Among 12 crystals of space group Pm, a crystal with a mean nearest-neighbour distance of 2.5390 Å ± 0.0080 Å is sought. Candidates are calculated one by one with r2SCAN+D3(BJ) in VASP.

The following table gives the mean atomic mass, known beforehand, for every candidate.

```json
[
  {"candidate": "Zr2Te5S", "mean atomic mass (u)": 107},
  {"candidate": "VW3Te4S4", "mean atomic mass (u)": 103},
  {"candidate": "Mo4Te6SeS", "mean atomic mass (u)": 105},
  {"candidate": "Hf2WMoSe3S5", "mean atomic mass (u)": 86},
  {"candidate": "WMoSeS3", "mean atomic mass (u)": 76},
  {"candidate": "W2Te3S", "mean atomic mass (u)": 130},
  {"candidate": "CdSn5O6", "mean atomic mass (u)": 67},
  {"candidate": "NbW3Se4S4", "mean atomic mass (u)": 91},
  {"candidate": "Mo2Sn2Te5S3", "mean atomic mass (u)": 97},
  {"candidate": "WMo3Se8", "mean atomic mass (u)": 92},
  {"candidate": "NbW3Se3S5", "mean atomic mass (u)": 87},
  {"candidate": "TaNbW2Se4S4", "mean atomic mass (u)": 90}
]
```

Among crystals of space group Pm, a higher mean atomic mass mostly goes with a larger mean nearest-neighbour distance, according to earlier results. The choice of the next candidate follows this trend.

First, Mo4Te6SeS is calculated, giving 2.6269 Å. Since the result exceeds the target, the search turns to Mo2Sn2Te5S3, whose mean atomic mass is lower, at 97 u. Its result is 2.6140 Å. The result is too high. TaNbW2Se4S4, with a lower mean atomic mass of 90 u, follows and gives 2.4603 Å. A straight line through the previous two results gives a mean atomic mass of about 94 u for the target. Next is WMo3Se8 (92 u), the nearest remaining, with 2.5361 Å. With a deviation from 2.5390 Å inside the tolerance, this crystal is the one sought.